**Screening crystals that contain yttrium for a target value of the mean nearest-neighbour distance**

Among 12 crystals that contain yttrium, one is sought whose mean nearest-neighbour distance equals 2.21 Å within 0.03 Å. The candidates are calculated one after the other with PBEsol in VASP 6.6.1.

Already known for all candidates is the mean atomic mass, listed in the table below.

| candidate | mean atomic mass (u) |
|---|---|
| YRh (CsCl type) | 95.9 |
| Y3Ru (Pnma) | 91.9 |
| LaYO3 (P-6m2) | 55.2 |
| Y2Nb2SeSN4 (P-6m2) | 53.1 |
| Lu3YS3O3 (Pm) | 75.8 |
| Y2ScAl2GaN6 (C2) | 35.9 |
| Li4YTaO6 (C2) | 32.8 |
| LaLu4Y3O12 (Pm) | 64.9 |
| YHg2 (P6/mmm) | 163.4 |
| La2YScO6 (P3m1) | 50.8 |
| RbYSeO (Pmm2) | 67.3 |
| Y2Pd2BiSb (R3m) | 120.2 |

Earlier results for crystals that contain yttrium show that those with a higher mean atomic mass mostly have a larger mean nearest-neighbour distance. This guides the choice of candidates. Starting with Lu3YS3O3, the calculated mean nearest-neighbour distance is 2.33 Å. To lower the result, the search moves to a lower mean atomic mass: LaLu4Y3O12, with 64.9 u, gives 2.19 Å. As this agrees with the target value of 2.21 Å within the tolerance, this crystal is the one sought.